### Finding the pressure that gives TlS (I4/mcm) a chosen lattice parameter c

The task was to set the pressure so that TlS (I4/mcm) had a lattice parameter c of 6.7400 Å, within 0.0100 Å. Calculations with PBEsol in VASP answered it. We could run the calculations at 0, 2, 4 and 8 GPa and at no other settings.

First we tried 0 GPa. That gave 6.8095 Å. Pressure usually shortens the lattice parameters. The value so far was too high, so this fixed the side to search. We ran 4 GPa and obtained 6.6772 Å. The linear estimate from the last two runs was about 2.1 GPa. The nearest setting we could use was 2 GPa. There the value was 6.7357 Å. The run at 2 GPa gave 6.7357 Å and met the target. We stopped after three runs.